# Target mean nearest-neighbour distance of ZnCd3Te4 (Cm): scan over share of Cd replaced by Mg

The task was to find the share of Cd replaced by Mg at which the mean nearest-neighbour distance of ZnCd3Te4 (Cm) reached 2.7038 Å, within 0.0004 Å. This was answered with calculations using LDA in CP2K 2026.2. Runs were limited to 0, 33.3, 66.7 and 100 %, and the answer was sought among these settings only.

At 33.3 %, the first calculation gave 2.6984 Å. Because the value was too low and one run could not tell the direction, the next run was placed at 100 %. It gave 2.6950 Å.

Because the last step went the wrong way, we ran the calculation at 0 % on the other side and obtained 2.7037 Å. This was within the tolerance, and the search ended there.